# Finding the pressure that gives Y2ScAlO6 (P-6m2) the volume per atom we want

This example shows how to search for the pressure that brings the volume per atom of Y2ScAlO6 (P-6m2) to 12.473 Å³, within 0.020 Å³. Each run is a PBE calculation in CP2K 2026.2. Only the following settings are available for the runs: 0, 1.5, 3 and 6 GPa.

Starting at 0 GPa, we obtain 12.897 Å³. At the moment the value is too high. It helps to recall that pressure lowers the volume per atom. Following this, we choose 1.5 GPa, and the result is 12.781 Å³. A straight line through the last two runs reaches the target at about 5.5 GPa. The nearest setting available is 6 GPa, which gives 12.460 Å³. That falls within the tolerance, and the search is complete.